**Longitudinal speed of sound among crystals of space group Pm-3m that contain selenium**

For 12 crystals of space group Pm-3m that contain selenium, the longitudinal speed of sound is calculated successively with PBEsol in VASP 6.6.1 until one is found with a value of 4.24 km/s, within 0.07 km/s. Each candidate's mean atomic mass has been determined previously and is shown below.

```
candidate  mean atomic mass (u)
Sr3MgSe4                     75
Sr4TeSe3                     89
Ca4Se3O                      52
ScPb3Se4                    123
Ge3PbSe4                     93
La3YSe4                     103
Ba3PbSe4                    117
Ba4SeO3                      85
CaMg3Se4                     54
Pb4Te3Se                    161
Mg3ZnSe4                     57
Ca3VSe4                      61
```

For crystals of space group Pm-3m that contain selenium, the longitudinal speed of sound has been found in most cases to decrease as the mean atomic mass increases, which informs the selection of the next candidate.

The first calculation concerns Pb4Te3Se and yields a longitudinal speed of sound of 3.17 km/s. The value lies below the target. The next candidate is therefore Ba3PbSe4, with a lower mean atomic mass of 117 u, and its calculation yields 3.53 km/s. This result is too low, so a crystal with a lower mean atomic mass is taken next: Ba4SeO3, whose mean atomic mass is 85 u. It gives 4.26 km/s. The value lies within the tolerance of the target, and the crystal sought has been identified after three runs.